### Which of the crystals that contain lithium has the wanted Young's modulus

Which of these 10 crystals that contain lithium reaches a Young's modulus of 79.5 GPa, to within 2.0 GPa? Candidates were calculated one by one, PBEsol in ABINIT 10.8.3. Each candidate already has a calculated volume per atom from earlier work. These are the values:

```
candidate                  volume per atom (Å³)
Li2Te (antifluorite)                     22.385
LiH (P6_3/mmc)                            9.168
Li2S (antifluorite)                      15.121
BaLiH3 (cubic perovskite)                12.315
Li2O (antifluorite)                       8.055
LiCl (rock salt)                         16.252
Li2Se (antifluorite)                     17.576
Li3AuO (Pm-3m)                           11.898
LiNbCl6 (R-3)                            23.368
LiF (wurtzite)                            9.951
```

Earlier results for crystals that contain lithium show that those with a larger volume per atom mostly have a lower Young's modulus. That guides the choice here.

1. BaLiH3 first: 95.4 GPa.
2. Above target, so the next candidate has a larger volume per atom: LiCl at 16.252 Å³. It gives 56.8 GPa.
3. From a straight-line estimate the target should lie at a volume per atom of about 13.937 Å³. Next is Li2S (15.121 Å³), giving 79.8 GPa.

That is close enough to 79.5 GPa to be within the tolerance, so this crystal is the one sought.